For Ta (bcc), the biaxial strain in the (001) plane giving a mean nearest-neighbour distance of 2.8560 Å, to within 0.0020 Å, was sought through a series of calculations with PET-OMAD-S in UPET. The available settings were limited to 0, +1, +2 and +3 %, and no runs were made at other values.

At +3 %, the starting point, the result was 2.8608 Å.

The result up to this point was too high. Because stretching a crystal usually moves its atoms apart, the setting was changed to +2 %. This gave 2.8525 Å. Neither +2 % nor +3 % gave a result within the tolerance, although the two settings were neighbours and their results enclosed the target of 2.8560 Å. Of the two, +2 % was closer, with 2.8525 Å. The target would have been reached at about +2.4 % on a straight line between them.